I ran LDA in CP2K 2026.2 to find the biaxial strain in the (10-10) plane at which SiGe (P-6m2) reaches a mean nearest-neighbour distance of 2.341 Å. The tolerance was 0.001 Å. Any run would have to use one of -1.5, -1, -0.5 and 0 %.

The first run, at 0 %, gives 2.356 Å. The current value is too high. The relevant fact here is that stretching a crystal usually moves its atoms apart. Following it, the next setting is -1 %. That run gives 2.341 Å. That is within the tolerance, so the search stops here.